## Finding the biaxial strain in the (001) plane at which SnO2 (rutile) reaches a target in-plane stress

For SnO2 (rutile), where does the in-plane stress hit -3.34 GPa, to within 0.70 GPa, as we vary the biaxial strain in the (001) plane? We find out with rigid-ion Morse in LAMMPS. Now, runs can be done at -1.6, -0.8, +0.8 and +1.6 %, but not at any other setting.

We start at +0.8 %, which gives 3.20 GPa. The value so far is too high, and since more stretching needs more tensile stress, the next setting to try is -0.8 %, which gives -3.33 GPa. This lands close enough to -3.34 GPa, so we are done after two runs.